### Tuning the density of SrZr2PbO6 (I-42m) through the strain along [100] under uniaxial stress

I ask at which strain along [100] under uniaxial stress the density of SrZr2PbO6 (I-42m) reaches 6.88 g/cm³, within 0.01 g/cm³, and answer this with PBEsol calculations in VASP 6.6.1. Only the settings 0, +1, +2 and +3 % could be computed, so the answer has to be chosen from among them.

At +3 %, the first calculation yields 6.78 g/cm³. At this point my result was too low. It is known that stretching a crystal usually lowers its density, so the next setting I chose was +1 %, and it yielded 6.84 g/cm³.

A straight line through the last two runs reaches the target at about −0.3 %. The nearest available setting is 0 %, which gives 6.88 g/cm³. The result agrees with 6.88 g/cm³ within the tolerance, which concluded the search. In total I made three runs.